**AlBN2 (R3m): band gap against biaxial strain in the (0001) plane**

Question: at which biaxial strain in the (0001) plane does the band gap of AlBN2 (R3m) reach 2.85 eV, within 0.01 eV? We answer this with PBEsol calculations in Quantum ESPRESSO. The list of possible settings is fixed: -1.6, -0.8, 0, +0.8 and +1.6 %. Runs at other settings are not possible.

At +1.6 %, the first calculation gives 3.10 eV. Run one sat at the edge of the available settings. The value it gave was too high. So the search can only move one way from here. Next up is 0 %, which gives 3.00 eV. The last two runs suggest, by a straight line, a setting of about -2.40 %. The closest we can use is -1.6 %. It gives 2.85 eV. The result falls within the tolerance. The search is done, with three runs in total.